## The ionisation energy of films with (10-10) faces and a search for a target value

The question here is which of 14 films with (10-10) faces has an ionisation energy of 6.76 eV, within 0.08 eV. The ionisation energy is calculated one candidate at a time with HSE06@PBE in GPAW. The crystal structures used here had been relaxed beforehand with a different method, PBEsol.

Earlier calculations give the band gap for every candidate, as shown in the following table.

| candidate | crystal structure | film | band gap (eV) |
|---|---|---|---|
| GaP(10-10) | wurtzite | 6.6 Å | 2.20 |
| MgTe(10-10) | P6_3mc | 11.8 Å | 2.77 |
| Ga3As2P(10-10) | P6_3mc | 10.2 Å | 1.70 |
| CdS(10-10) | wurtzite | 3.6 Å | 2.92 |
| AlGa5N6(10-10) | P31m | 14.3 Å | 3.41 |
| Al2GaInO6(10-10) | P-3m1 | 5.5 Å | 3.33 |
| MgZnO2(10-10) | R-3m | 4.3 Å | 2.52 |
| LiAgCl2(10-10) | R-3m | 4.3 Å | 2.97 |
| Cd3TeSe2(10-10) | – | 11 Å, Te at the surface | 1.46 |
| ZnS(10-10) | wurtzite | 9.8 Å | 3.52 |
| Al5GaN6(10-10) | P31m | 4.7 Å | 3.16 |
| CsRbCl2(10-10) | P-3m1 | 4.0 Å | 5.69 |
| ZnTe(10-10) | – | 11 Å, Te at the surface | 2.56 |
| BeO(10-10) | wurtzite | 14.0 Å | 7.34 |

Previous results for films with (10-10) faces indicate that the ionisation energy is mostly higher where the band gap is larger. This relation guided the search.

For the first candidate, CdS(10-10), the calculated ionisation energy is 6.36 eV. The value is too low. The next choice is therefore AlGa5N6(10-10), which has a larger band gap of 3.41 eV, and its result is 6.81 eV. The result is within the tolerance, which means this crystal is the answer, found after two runs.